We want to find, among 14 crystals that contain aluminium, one with a Debye temperature of 135.35 K (within 20.00 K). Each candidate is calculated in turn using SevenNet-l3i5 in SevenNet. Earlier calculations give the mean nearest-neighbour distance for every candidate, listed below.

```
candidate              mean nearest-neighbour distance (Å)
Al2Ga3InP6 (Pm)                                      2.393
Y2ScAlO6 (R3)                                        2.033
Al3Cu5 (P-6m2)                                       2.411
ScAlGaN3 (Cm)                                        1.942
Ti2AlRu (P4/mmm)                                     2.686
AlNiAg (R3m)                                         2.506
Al3InSb2As2 (Pmm2)                                   2.597
Al5CuRu (P-6m2)                                      2.631
Al6PN5 (Cm)                                          1.938
AlGa3TeSeS2 (P1)                                     2.392
Nb3Al3N8 (Pm)                                        1.915
AlAgAu (R3m)                                         2.665
AlGaAu (half-Heusler)                                2.655
AlAgTe2 (R-3m)                                       2.897
```

For crystals that contain aluminium, earlier results show that those with a larger mean nearest-neighbour distance mostly have a lower Debye temperature. That helps decide which candidate to try next.

For the first calculation I took AlGa3TeSeS2. The result is 196.00 K. Too high, so the next choice is AlNiAg, whose mean nearest-neighbour distance is larger at 2.506 Å. The result is 265.56 K. For AlNiAg the result moved away from the target, which shows that the mean nearest-neighbour distance alone is not a reliable guide. Since the result is too high, I moved to a crystal with a larger mean nearest-neighbour distance, namely Ti2AlRu (2.686 Å), which gives 279.52 K. Against the trend, Ti2AlRu ends up further from the target. That means the mean nearest-neighbour distance does not account for everything. Since the result is too high, I moved to a crystal with a larger mean nearest-neighbour distance, namely AlAgTe2 (2.897 Å), which gives 130.87 K. So AlAgTe2 is the answer, with 130.87 K. In total this needed four runs.